### A screen of crystals of space group C2/m that contain oxygen by band gap

Which of 10 crystals of space group C2/m that contain oxygen has a band gap of 4.5 eV, within 0.2 eV? This is answered by calculating the band gap of one candidate at a time, with optB88-vdW in VASP. All crystal structures in this set come from an earlier relaxation with PBE. For every candidate, the mean atomic mass is already known. It is given in the following table.

```json
[
  {"candidate": "La2AlFeO6", "mean atomic mass (u)": 45.7},
  {"candidate": "MgGeO3", "mean atomic mass (u)": 29.0},
  {"candidate": "MgSiO3", "mean atomic mass (u)": 20.1},
  {"candidate": "NbO2", "mean atomic mass (u)": 41.6},
  {"candidate": "La2AlRuO6", "mean atomic mass (u)": 50.2},
  {"candidate": "MgSnO3", "mean atomic mass (u)": 38.2},
  {"candidate": "Hf5As5O2", "mean atomic mass (u)": 108.3},
  {"candidate": "Al2O3", "mean atomic mass (u)": 20.4},
  {"candidate": "La2AlNiO6", "mean atomic mass (u)": 45.9},
  {"candidate": "Hf5N5O2", "mean atomic mass (u)": 82.9}
]
```

Among crystals of space group C2/m that contain oxygen, earlier results suggest that the band gap mostly falls as the mean atomic mass rises. The search uses this to choose the next candidate. The search begins with La2AlRuO6, which gives 0.0 eV. The last result is too low, so a crystal with a lower mean atomic mass is next: Al2O3, whose mean atomic mass is 20.4 u. It gives 4.5 eV. This crystal meets the target of 4.5 eV, which ends the search.